The target is a lattice parameter c of 5.85 Å ± 0.01 Å for HfMoCN (P-6). The pressure is varied, and each setting is evaluated with PW91 in SIESTA. Only the settings 0, 4, 8 and 12 GPa can be used for the runs.

The first run, at 0 GPa, gave 5.90 Å. As the result is too high and pressure usually shortens the lattice parameters, the search was moved accordingly. With 8 GPa, 5.85 Å was obtained. With this result inside the tolerance, the search was concluded after two runs.